# Zn4GaNi5 (P4/m): strain along [001] under uniaxial stress required for a given volume per atom

This report covers a search for the strain along [001] under uniaxial stress that gives Zn4GaNi5 (P4/m) a volume per atom of 12.137 Å³ within 0.005 Å³, based on PBE calculations in the unnamed plane-wave code. No settings other than -3.6, -2.4, -1.2 and 0 % can be run.

The first run, at 0 %, gives 12.161 Å³. Status: the value is too high. It is known that stretching a crystal usually gives it more volume. Setting -2.4 % lies on the side this indicates, and its result is 12.103 Å³.

By a linear estimate the target lies at about -1.0 %. The nearest setting, -1.2 %, is run next and gives 12.136 Å³. The search ends here, since the result is close enough to the target. Total: three runs.